Among 13 crystals that contain indium, we look for a mean nearest-neighbour distance of 2.65 Å, within 0.03 Å, by computing one candidate at a time with PBE in SIESTA.

All candidates come with a known mean atomic mass, given in the following table.

| candidate | mean atomic mass (u) |
|---|---|
| AlInNiCu (I4/mmm) | 66.01 |
| Ga2In2SiO8 (C2/m) | 40.40 |
| Y2Sc2InN5 (C2/m) | 45.26 |
| AlGa4InAs6 (Cm) | 72.52 |
| ScAl2InN4 (Pm) | 33.72 |
| AlIn3O6 (R3) | 46.74 |
| GaIn5N6 (P3m1) | 60.66 |
| La2ScInO6 (Fm-3m) | 53.36 |
| AlIn3Sb2As2 (Pm) | 95.60 |
| InAgSn (P3m1) | 113.80 |
| Ga2In3AsN6 (P3m1) | 53.57 |
| InIr (CsCl type) | 153.52 |
| Ga4In4As5N3 (P3m1) | 72.18 |

Among crystals that contain indium, earlier results indicate that the mean atomic mass and the mean nearest-neighbour distance mostly rise together, with a higher mean atomic mass pointing to a larger mean nearest-neighbour distance. This guides the search.

The first candidate is InAgSn, whose mean nearest-neighbour distance comes out at 3.02 Å. To bring the value down, we move to AlGa4InAs6, which has a lower mean atomic mass (72.52 u). Its result is 2.51 Å. To bring the value up, we move to AlIn3Sb2As2, which has a higher mean atomic mass (95.60 u). Its result is 2.64 Å. This crystal is therefore the one we look for, and the search ends.